# Finding the pressure that gives TiAlBi2O6 (P4/mmm) a chosen density

We seek the pressure at which TiAlBi2O6 (P4/mmm) has a density of 8.860 g/cm³, to within 0.010 g/cm³, and we use PET-OMAD-S in UPET 0.3.1 to find it. The setting must come from the list 0, 1.5, 3 and 6 GPa, as these are the only values at which a run is possible.

We start the search at 3 GPa, which gives 8.726 g/cm³.

So far the value is too low. Given that pressure raises the density, the search turns to 6 GPa, where the calculation yields 8.854 g/cm³.

This meets the target 8.860 g/cm³ within the tolerance and ends the search after two runs.